The question is at which strain along [010] under uniaxial stress the density of SnSiO4 (P2) reaches 4.22 g/cm³, within 0.01 g/cm³. Calculations with PBEsol in Quantum ESPRESSO 7.5 answer it. We can run calculations at the following settings only: -4.5, -3, -1.5 and 0 %.

We begin with a run at 0 %. This gives 4.19 g/cm³. At this point the value is too low. The relevant fact is that stretching a crystal usually lowers its density. This points to −3 % as the next setting. The run gives 4.27 g/cm³.

A linear estimate from the last two runs puts the target near −1.1 %. The closest setting that can be used is −1.5 %. The run there gives 4.23 g/cm³. The result falls inside the tolerance. The search is complete.